Setting the volume per atom of ZrHfCN (R3m) by way of the biaxial strain in the (0001) plane

The question is at what biaxial strain in the (0001) plane the volume per atom of ZrHfCN (R3m) equals 11.679 Å³, give or take 0.020 Å³. Each run is a PBEsol calculation in the unnamed code. The available settings are -2.25, -1.5, -0.75 and 0 %, and no others.

We start at -1.5 % and get 11.812 Å³.

The value so far is too high. Since stretching a crystal usually gives it more volume, the next setting to try is -2.25 %. It gives 11.690 Å³. That matches 11.679 Å³ within the tolerance, so no more runs are needed.